Task for HfO2 (P4_2/nmc): tune the pressure until the Grüneisen parameter hits 1.97, within 0.01. All runs use PBEsol in Quantum ESPRESSO. The only settings we can calculate are 0, 2.5, 5 and 7.5 GPa.

We start at 0 GPa and get 2.15. Since the first run already uses an extreme setting and its value is too high, the search can only move one way. 2.5 GPa is next and gives 2.04. From the last two runs a straight line gives roughly 4.1 GPa. We take 5 GPa as the nearest setting. Result: 1.98. The value is close enough to 1.97, so the search closes after three runs.